# Selecting from crystals that contain bismuth by transverse speed of sound

Which of 13 crystals that contain bismuth has a transverse speed of sound of 2.96 km/s, within 0.05 km/s? We answer this by calculating the transverse speed of sound with PET-OMat-S in UPET, one candidate after the other.

The table below lists the mean nearest-neighbour distance of every candidate, as known from earlier calculations.

| candidate | structure | mean nearest-neighbour distance (Å) |
|---|---|---|
| ZnCdBi4 | F222 | 2.8941 |
| LiBi | P4/mmm | 3.2077 |
| Ru4BiP | P4mm | 2.3881 |
| Nb2BiAsS4 | P-3m1 | 2.5486 |
| In2Ni2Bi | P3m1 | 2.6819 |
| Y2Pt2BiSb | R3m | 2.8602 |
| Pd4PtRuBi6 | R-3 | 2.8094 |
| LaInRh2Bi | I4mm | 2.8109 |
| KHf2BiO6 | Amm2 | 2.1458 |
| CaMnBiAs | I4/mmm | 2.8653 |
| In2Ag3Bi2 | C2/m | 2.9892 |
| LaPb2BiO6 | R-3 | 2.2686 |
| Ga5BiSb4 | Cm | 2.6984 |

Among crystals that contain bismuth, a larger mean nearest-neighbour distance has mostly gone with a lower transverse speed of sound in earlier results, and the search uses this to choose the next candidate. First up is In2Ni2Bi, with a result of 1.06 km/s. Too low, so we choose a smaller mean nearest-neighbour distance. The next candidate is KHf2BiO6 (2.1458 Å), which gives 2.95 km/s. That settles it after two runs: this crystal is the one we were looking for.